The search covers 13 crystals that contain arsenic, looking for a longitudinal speed of sound of 5.20 km/s within 0.10 km/s, and each candidate is calculated individually with PET-OMat-S in UPET 0.3.1.

The candidates and their volumes per atom, as obtained in earlier calculations, are as follows:

```
candidate      structure  volume per atom (Å³)
Al2AsP            P4/mmm                  17.5
TmNiAs      half-Heusler                  18.3
Al2SbAs             Pmm2                  26.7
ZrAs           rock salt                  20.5
AlIn2Sb2As          P3m1                  32.0
Ga2InAs3          P6_3mc                  25.8
Ga2BSb2As           Imm2                  23.8
K4NiPdAs4           C2/m                  28.3
VFeAs2             P-3m1                  14.9
Na4Au2SbAs          Amm2                  25.0
AlGa2AsP2           Imm2                  21.7
TaAs             WC type                  17.6
Ga4SbAs3            Pmm2                  25.3
```

Among crystals that contain arsenic, earlier results indicate that a larger volume per atom usually goes with a lower longitudinal speed of sound. That trend is used to guide the search. First up is Ga4SbAs3, with a result of 4.45 km/s. As the result lies below the target, the search continues with ZrAs, where the volume per atom is smaller at 20.5 Å³, and obtains 5.18 km/s. This is the one we were after, which ends the search after two runs.